In this example, runs with SevenNet-l3i5 in SevenNet are made at different settings of pressure until the mean nearest-neighbour distance of AlBiAsP (Pmm2) lies within 0.0010 Å of 2.5089 Å. Calculations are available only at the following settings: 0, 0.5, 1 and 2 GPa.

A first calculation at 0 GPa gives 2.5167 Å. The value so far is too high. Since pressure usually brings the atoms closer together, the next setting is 0.5 GPa, which gives 2.5095 Å. This meets the target of 2.5089 Å within the tolerance. The search is complete.